Here the aim was a minimum direct gap of 3.3 eV, within 0.1 eV, among 10 crystals that contain selenium. Each candidate was calculated in turn at the PBE0@PBE level in GPAW 26.7.0. For the geometries, we relied on an earlier relaxation with r2SCAN. The mean atomic mass of each candidate is already known and listed below.

| candidate | structure | mean atomic mass (u) |
|---|---|---|
| SrMgSe2 | P4/mmm | 67 |
| B2Se3 | P3_121 | 52 |
| Ga2HgSe4 | I-4 | 94 |
| MgCdSeS | P3m1 | 62 |
| Zn3CdSe3S | R3m | 72 |
| Tl2CdSe2O6 | R-3m | 70 |
| CdPb3Se4 | C2/m | 131 |
| MgZnTeSe | P3m1 | 74 |
| Cd5Hg3SeS7 | P3m1 | 92 |
| Cd6Te4SeS | P3 | 108 |

Guided by earlier results for crystals that contain selenium, candidates were chosen on the basis that a higher mean atomic mass mostly goes with a smaller minimum direct gap among them. We began with Zn3CdSe3S, whose minimum direct gap comes out as 2.8 eV. The result falls short of the target. Moving to a lower mean atomic mass, we calculated SrMgSe2 (67 u) and obtained 2.4 eV. The result for SrMgSe2 moved away from the target, contrary to the rule of thumb, so the mean atomic mass is evidently not the only factor. The search continues. With the value below the target, we turned to B2Se3, whose mean atomic mass is lower at 52 u, giving 3.3 eV. With this result within the tolerance, the crystal meets the target of 3.3 eV, and no further candidates were examined.